A minimum direct gap of 2.39 eV, to within 0.10 eV, is sought among 8 films with (10-11) faces that contain oxygen. Each candidate in turn is calculated with PBE in VASP. Earlier calculations provide the mean nearest-neighbour distance of every candidate, as listed in the following table.

```
candidate,crystal structure,film,mean nearest-neighbour distance (Å)
Al2O3(10-11),R-3c,6.0 Å,1.82
AlGaO3(10-11),R-3,8.1 Å,1.82
Ga2O3(10-11),R-3c,8.4 Å,1.87
NaSbO3(10-11),R-3,4.5 Å,2.01
In2O3(10-11),R-3c,9.2 Å,2.09
ZnSnO3(10-11),R-3,8.8 Å,2.01
Rb2O(10-11),R-3m,14.6 Å,2.73
LiNbO3(10-11),R-3,8.7 Å,1.89
```

For films with (10-11) faces that contain oxygen, previous results indicate that the mean nearest-neighbour distance and the minimum direct gap tend to move in opposite directions, a larger mean nearest-neighbour distance mostly accompanying a smaller minimum direct gap. The next candidate is chosen with this in mind.

The first candidate is Al2O3(10-11), with a minimum direct gap of 4.85 eV. The result is above the target, which points to a crystal with a larger mean nearest-neighbour distance. NaSbO3(10-11), whose mean nearest-neighbour distance is 2.01 Å, gives 2.34 eV. This crystal matches the target within the tolerance and is the one sought.